## Finding the wanted electron affinity among sheets that contain platinum

We search 9 sheets that contain platinum for an electron affinity of 5.198 eV, with a tolerance of 0.010 eV. Candidates are calculated one by one using LDA in SIESTA 5.4.2. Earlier calculations give the mean nearest-neighbour distance for every candidate. These values are collected in the following table.

```
candidate                  form  mean nearest-neighbour distance (Å)
PtSnSe2S2          single layer                                 2.46
PtSn2S6            single layer                                 2.46
PtSe2      parallel, Se over Se                                 2.51
PdPtS4                 2 layers                                 2.36
PtSnSe4            single layer                                 2.55
PtSeS                  3 layers                                 2.42
PtSnS4                 3 layers                                 2.41
PtS2                   4 layers                                 2.38
ZrPtSnSe6          single layer                                 2.57
```

Within sheets that contain platinum, earlier results show that the electron affinity is mostly smaller when the mean nearest-neighbour distance is larger. Candidates are chosen with this in mind.

The search begins with PtSn2S6, which gives 5.105 eV.

The value is too low. PtSeS, with a smaller mean nearest-neighbour distance of 2.42 Å, comes next and gives 4.978 eV.

Against expectation, PtSeS moved the result away from the target. The mean nearest-neighbour distance alone does not decide, and the search continues. We need a higher value and therefore a smaller mean nearest-neighbour distance. The next candidate, PdPtS4 (2.36 Å), yields 5.381 eV.

Drawing a straight line through the last two results gives a mean nearest-neighbour distance of about 2.39 Å for the target. Next, then, is PtS2 (2.38 Å), with 5.195 eV.

The search ends with this crystal, which meets the target after four runs.